Screening crystals that contain tantalum for a target formation energy

The aim is to find, among 14 crystals that contain tantalum, one with a formation energy of −0.86 eV/atom, to within 0.10 eV/atom. The formation energy is calculated with PBEsol in GPAW 26.7.0, one candidate at a time. Known values of mean atomic mass for all candidates are as follows.

```
candidate,mean atomic mass (u)
TaNbO5 (Pmn2_1),50.55
TaW2C2 (P6_3/mmc),114.53
ScTaNb2Mn2 (Imm2),86.93
Ta2Ga3 (P4/m),114.21
TaNbCN (Amm2),74.97
Ta2NbCN2 (P-6m2),82.47
ZrHf2TaO8 (Pmm2),63.10
TaAlSe2O2 (Cmmm),66.31
Ta7Co6 (R-3m),124.63
SrTaPbBiO6 (Cm),78.07
HfTa3NbC5 (Cm),87.43
TaVS5 (Amm2),56.03
TaZn2 (cubic Laves),103.90
TaVCN (Pmn2_1),64.48
```

In crystals that contain tantalum, as earlier results show, a higher formation energy mostly accompanies a higher mean atomic mass. The search uses this as a guide. The search starts with HfTa3NbC5, which gives −0.22 eV/atom. Above target. Next is TaNbCN, whose mean atomic mass is lower, at 74.97 u. It returns −0.91 eV/atom. The result is close enough to the target, and the search among crystals stops here.